Which of 14 crystals that contain indium has an electronic permittivity of 4.220, within 0.200, is determined by calculating the electronic permittivity for one candidate at a time with PBEsol in VASP 6.6.1. The table below lists the minimum direct gap of each candidate, taken from earlier calculations.

```json
[
  {"candidate": "MgIn2S4", "structure": "spinel", "minimum direct gap (eV)": 1.7},
  {"candidate": "ScGa2InO6", "structure": "P3m1", "minimum direct gap (eV)": 2.0},
  {"candidate": "NbIn2SbO8", "structure": "Cm", "minimum direct gap (eV)": 2.0},
  {"candidate": "Al4InN5", "structure": "R-3m", "minimum direct gap (eV)": 3.2},
  {"candidate": "YInH6O6", "structure": "P-6", "minimum direct gap (eV)": 2.9},
  {"candidate": "Al4InP5", "structure": "R3m", "minimum direct gap (eV)": 2.0},
  {"candidate": "Li2ScInO4", "structure": "I-4m2", "minimum direct gap (eV)": 3.3},
  {"candidate": "ScGaIn2N4", "structure": "P-42m", "minimum direct gap (eV)": 1.3},
  {"candidate": "Al3InP4", "structure": "Amm2", "minimum direct gap (eV)": 1.4},
  {"candidate": "Al2In2SeS3", "structure": "Pm", "minimum direct gap (eV)": 1.7},
  {"candidate": "ScInBi2O6", "structure": "R-3", "minimum direct gap (eV)": 2.8},
  {"candidate": "ScAl2InN4", "structure": "I-4", "minimum direct gap (eV)": 2.8},
  {"candidate": "YGa2InO6", "structure": "P-3m1", "minimum direct gap (eV)": 2.2},
  {"candidate": "Lu2GaInO6", "structure": "R3", "minimum direct gap (eV)": 2.6}
]
```

A trend is known from earlier results for crystals that contain indium: a larger minimum direct gap mostly goes with a lower electronic permittivity. It is applied here to guide the choice.

For Lu2GaInO6, the first candidate, an electronic permittivity of 4.563 is obtained. With the result too high, ScInBi2O6 is calculated next, as its minimum direct gap of 2.8 eV is larger. The value obtained is 5.750. For ScInBi2O6, the result departs from the target, against the expected tendency. This shows that more than the minimum direct gap is involved. The search proceeds. As the last value lies above the target, Li2ScInO4, with a larger minimum direct gap of 3.3 eV, follows. It yields 4.308. This is the crystal that was looked for. The search is concluded after three runs.